### Picking out one of the crystals that contain cadmium with a given band gap

Here there are 11 crystals that contain cadmium, and the goal is the one whose band gap comes to 0.85 eV, within 0.07 eV. Each candidate is calculated separately with B3LYP, using VASP 6.6.1. The geometries used here come from an earlier relaxation with r2SCAN.

The table below gives the mean atomic mass, which we already have for each candidate.

| candidate | structure | mean atomic mass (u) |
|---|---|---|
| ZnCdTe2 | P3m1 | 108.2 |
| CdPbTe2 | Pmc2_1 | 143.7 |
| Cd7Se3S4 | R3m | 82.3 |
| HgCdTe2 | P3m1 | 142.1 |
| Cd8TeSe3S4 | P3m1 | 87.0 |
| CdPb3Te4 | Imma | 155.6 |
| HgCdTe2 | Pmc2_1 | 142.1 |
| Mg4CdO5 | I-4m2 | 29.0 |
| SrCdPF | P4/nmm | 62.5 |
| MgCdTe2 | Pmc2_1 | 98.0 |
| Cd6Te3Se2S | P3m1 | 103.9 |

So, going by earlier results for crystals that contain cadmium, a higher mean atomic mass mostly means a smaller band gap, and that is how the candidate is chosen.

The first calculation is for HgCdTe2 (Pmc2_1), and the result is 0.94 eV.

We're above the target, so we pick CdPbTe2, whose mean atomic mass of 143.7 u is higher. That gives 1.78 eV.

That went the wrong way: CdPbTe2 takes us further from the target, which shows the mean atomic mass alone doesn't decide it. We keep going. We're above the target, so we pick CdPb3Te4, whose mean atomic mass of 155.6 u is higher. That gives 0.89 eV.

This is the one we wanted, and the search ends after three runs.